### Cd4Te3Se (R3m): minimum direct gap as controlled by pressure

The question addressed here is what pressure gives Cd4Te3Se (R3m) a minimum direct gap of 0.45 eV, to within 0.01 eV. Each step is a calculation with PBE, carried out in Quantum ESPRESSO. The available settings are limited to 0, 2, 4 and 6 GPa.

At 0 GPa, the starting point, the result is 0.28 eV. An undershoot at the very first run, which used the outermost setting, leaves a single direction open. Moving one step in that direction, to 4 GPa, gives 0.41 eV. From a linear estimate the target should lie at roughly 5.2 GPa. The run is made at 6 GPa, the closest available setting, and returns 0.45 eV. This is within the tolerance of the target, so the search ends here.